At which biaxial strain in the (100) plane does WP2 (Cmc2_1) reach a minimum optical phonon frequency of 159.79 cm⁻¹, within 0.70 cm⁻¹? We settle this with PBEsol calculations done in the unnamed plane-wave code. We can run the calculation at -2, -1, 0, +1 and +2 %, but not at settings between these values.

Our first calculation was done at 0 %. It gives 163.92 cm⁻¹. Too high, and with one run we do not know in which direction to change the setting. The second run, at −1 %, gives 167.18 cm⁻¹. Drawing a straight line through the last two results puts the target at roughly +1.3 %. The next run was therefore at +1 %, the nearest available setting, and gives 160.24 cm⁻¹. This result is inside the tolerance, so the search is complete.